We want the strain along [11-20] under uniaxial stress at which NbSiC2 (P3m1) has a volume per atom of 12.21 Å³, give or take 0.01 Å³. The runs below use PET-OMAD-S in UPET. For this one, runs can be done at -2, -1, 0, +1 and +2 % and nowhere in between.

A first calculation at 0 % comes out at 12.15 Å³. The value so far is too low. Since stretching a crystal usually gives it more volume, the next setting to try is +1 %, and that gives 12.21 Å³. That meets the target within the tolerance, and the search ends here.